## Searching among crystals that contain cadmium for a target transverse speed of sound

We screen 10 crystals that contain cadmium for a transverse speed of sound of 1.59 km/s, allowing 0.04 km/s, with sequential PET-MAD-S 1.6 calculations in UPET 0.3.1.

The following table collects the mean nearest-neighbour distance of each candidate as obtained in earlier calculations.

```
candidate,structure,mean nearest-neighbour distance (Å)
CdTe,P3_121,2.869
ZnCd2Te3,I-4m2,2.749
Al4Cd2Se5S3,Cm,2.499
Mg3Zn4Cd2Se9,Cm,2.501
ZnCdSe2,P-4m2,2.515
CdCu2GeS4,Aem2,2.295
CdSe,wurtzite,2.654
MgZnCd2S4,P3m1,2.432
CdO,rock salt,2.352
Zn5CdTe5S,P3m1,2.589
```

The choice of candidates follows a trend seen in earlier results for crystals that contain cadmium. In these, a larger mean nearest-neighbour distance usually comes with a lower transverse speed of sound.

The first candidate is Al4Cd2Se5S3, whose transverse speed of sound comes out at 2.60 km/s.

A larger mean nearest-neighbour distance should lower the result, so we calculate CdTe, with 2.869 Å, and find 1.62 km/s.

This crystal fulfils the criterion, which concludes the search.